The biaxial strain in the (010) plane is sought at which SiGeSnO6 (P1) has a volume per atom of 14.523 Å³, within 0.020 Å³, using calculations with PBEsol in VASP 6.6.1. Calculations are available only at 0, +0.8, +1.6 and +2.4 %.

The initial run at +1.6 % yields 14.631 Å³. The value so far is too high. Since stretching a crystal usually gives it more volume, the next setting is +0.8 %, which gives 14.520 Å³. With this value inside the tolerance, no further runs are needed.